### Searching crystals that contain aluminium for a crystal with the longitudinal speed of sound I need

Among 13 crystals that contain aluminium, I looked for one with a longitudinal speed of sound of 6.261 km/s (within 0.100 km/s), calculating the candidates one after another with PBEsol in SIESTA 5.4.2. The table below lists the mean nearest-neighbour distance for each candidate, taken from earlier calculations.

```
candidate,structure,mean nearest-neighbour distance (Å)
Ba2TaAlO6,P4/mmm,2.129
Al4As3P,Pmm2,2.426
Al3AsP2,P3m1,2.393
TiAlCu,P3m1,2.662
ScAl3,Cu3Au type,2.879
LiAlO2,R-3m,1.972
Al2Ni,antifluorite,2.448
Al3InP4,P-43m,2.406
Al3SbAsP,P3m1,2.461
Al2SbAs,P-6m2,2.705
AlSb,wurtzite,2.676
AlP,zinc blende,2.380
TiAlAu,half-Heusler,2.620
```

Among crystals that contain aluminium, earlier results indicate that a larger mean nearest-neighbour distance usually goes with a lower longitudinal speed of sound. That trend is used to guide the search. The first candidate is Ba2TaAlO6, and its longitudinal speed of sound comes out at 6.619 km/s. The result is too high, so a crystal whose mean nearest-neighbour distance is larger comes next. That is Al3AsP2 (2.393 Å), which gives 6.996 km/s. For Al3AsP2 the value went the wrong way despite the rule of thumb, which shows that the mean nearest-neighbour distance alone does not decide the outcome. Even so, the search goes on. Being too high, this calls for a candidate with a mean nearest-neighbour distance that is larger. Al3SbAsP, at 2.461 Å, gives 5.761 km/s. The last two results, joined by a straight line, suggest a mean nearest-neighbour distance of about 2.433 Å. That makes Al4As3P the next choice, with 2.426 Å, and it returns 6.245 km/s. Since this meets the target value 6.261 km/s, the search is finished.